At which biaxial strain in the (001) plane does the minimum direct gap of Ga3AlN4 (P-43m) reach 2.13 eV, within 0.01 eV? I answer this with PBEsol calculations in VASP. The workflow only runs at a fixed set of settings, so I can choose among -0.8, 0, +0.8 and +1.6 % and no other values.

My first run is at 0 % and gives 2.32 eV.

The value is above the target. With a single run I cannot tell which direction lowers it, so I try -0.8 % next and get 2.34 eV.

Going the other way from the last step, I run at +1.6 % and obtain 2.13 eV.

With 2.13 eV at +1.6 %, the target of 2.13 eV is reached within tolerance after three runs.